For NaMoO3 (R-3c), the biaxial strain in the (0001) plane is sought at which its density comes to 4.74 g/cm³, within 0.01 g/cm³, by means of PET-OMat-S calculations performed with UPET. Calculations are available only at -0.5, 0, +0.5 and +1 %, so the answer can be given only in terms of these settings.

Starting at 0 %, the first run returns 4.71 g/cm³. The present value is too low. Given that stretching a crystal usually lowers its density, the appropriate step is towards -0.5 %, and the run at that setting returned 4.74 g/cm³. Since this agrees with the target of 4.74 g/cm³ within the tolerance, no further runs are needed.